### Finding a crystal with a wanted band gap among crystals that contain aluminium

We calculate the band gap of 14 crystals that contain aluminium with LDA in SIESTA, one candidate at a time, until one comes within 0.10 eV of 0.56 eV. Each candidate's mean nearest-neighbour distance is known from previous calculations and is listed below.

```
candidate    structure  mean nearest-neighbour distance (Å)
Al3Si         P6_3/mmc                                2.753
Al2InN3           Immm                                2.037
ScAlN2            C2/m                                2.082
Sr2NbAlO6        Fm-3m                                2.065
GaAlSb2          P-4m2                                2.642
AlGa6InAs8          Pm                                2.446
AlGa2InAsP3         Cm                                2.390
AlIn2N3           Imm2                                1.970
Al3BN4          Cmc2_1                                1.719
TiAlCoCu          Pmm2                                2.377
Al4Ni2AgRu      P4/mmm                                2.530
NbAl5            P-3m1                                2.782
Al2Ga2As3P          Pm                                2.401
Al3Ga3Sb5N        Pmm2                                2.508
```

Among crystals that contain aluminium, a larger mean nearest-neighbour distance has mostly gone with a smaller band gap in earlier results, and the search uses this to choose candidates.

Our first calculation is for Al2Ga2As3P, with a result of 1.30 eV. Too high, so we pick a candidate with a larger mean nearest-neighbour distance. GaAlSb2 has 2.642 Å and gives 0.48 eV. This is the crystal we were looking for, and the search ends here.